We sought, among 11 crystals that contain indium, a crystal with a minimum direct gap of 1.349 eV to within 0.080 eV. Candidates were calculated one after another with HSE06@PBE using GPAW. The crystal structures had previously been relaxed with PBE. The known values of the mean atomic mass for the candidates are given in the following table.

| candidate | mean atomic mass (u) |
|---|---|
| Ga3In2P5 (Cm) | 59.37 |
| GaIn2P3 (I-4m2) | 65.38 |
| AlInO3 (R-3c) | 37.96 |
| In2O3 (Pbca) | 55.53 |
| Ca2TaInO6 (P4/mmm) | 47.19 |
| AlInS3 (R32) | 47.60 |
| AlGa2In3N6 (P31m) | 49.58 |
| Al3InSb4 (Amm2) | 85.35 |
| LiInBr2 (P4/mmm) | 70.39 |
| Al2GaInN4 (I-42m) | 36.82 |
| Al2GaIn3N6 (Cm) | 46.02 |

Among crystals that contain indium, a higher mean atomic mass has mostly been found together with a smaller minimum direct gap in earlier results, and the selection of candidates was guided accordingly. We began with Ga3In2P5, for which the minimum direct gap is 1.727 eV. The value lies above the target. The next candidate, GaIn2P3, has a higher mean atomic mass of 65.38 u and gives 1.345 eV. This agrees with the target of 1.349 eV within the tolerance, so this crystal is the one sought, identified after two runs.